At which share of S replaced by Te does the lattice parameter c of GeSnS4 (I-4) reach 9.830 Å, within 0.100 Å? Calculations with PBEsol in GPAW answer this. For this question the available settings are 0, 25, 50, 75 and 100 %, and the answer must be drawn from among them.

A first calculation at 100 % yields 11.450 Å. A value that is too high at the very edge of the range leaves only one side to search. Of the settings on that side, 75 % comes next. It gives 11.261 Å. The step was in the right direction but too short. A run further on, at 50 %, gives 10.175 Å. This is closer, but not yet close enough. Going further in the same direction, to 25 %, we obtain 9.868 Å. With this result inside the tolerance, the search is complete. It took four runs.